### Search among crystals of three elements for a given volume per atom

I want to find which of the 16 crystals of three elements reaches a volume per atom of 16.41 Å³, within 0.90 Å³. To answer this I calculate one candidate at a time with PET-OMat-S in UPET 0.3.1. The mean atomic mass of each candidate is known in advance, as listed here.

```
candidate	structure	mean atomic mass (u)
AlBP2	P-4m2	24.9
CoNi2Cu	P4mm	60.0
In4Sb3P	P-43m	106.9
ZnSnSb2	P-4m2	106.9
InAu3Pd	P3m1	162.4
TiNbO4	I4_1md	34.1
TiGaO3	R3c	33.1
Cd2TeSe	P6_3mc	107.8
NiAuPd2	P3m1	117.1
CoNiSi2	P4mm	43.4
Zr6AlSn	Pm-3	86.6
ZrTiS4	P2_12_12	44.6
HfMoP2	P-3m1	84.1
ScInN2	P-6m2	46.9
HfV3O8	Immm	38.3
PTe3H	R-3	83.0
```

Among crystals of three elements, a higher mean atomic mass has mostly gone with a larger volume per atom in earlier results, so I chose the next candidate on that basis.

Starting with CoNiSi2, I obtain a volume per atom of 11.45 Å³. That is too low, so the next candidate should have a higher mean atomic mass. I chose CoNi2Cu, whose mean atomic mass is 60.0 u. It gives 11.03 Å³. The rule of thumb fails for CoNi2Cu, whose result is further from the target. I note that mean atomic mass is not decisive and go on. Since the result is below the target, I picked a crystal with a higher mean atomic mass: HfMoP2, at 84.1 u. It gives 16.13 Å³. This crystal meets the criterion, so I stopped after three runs.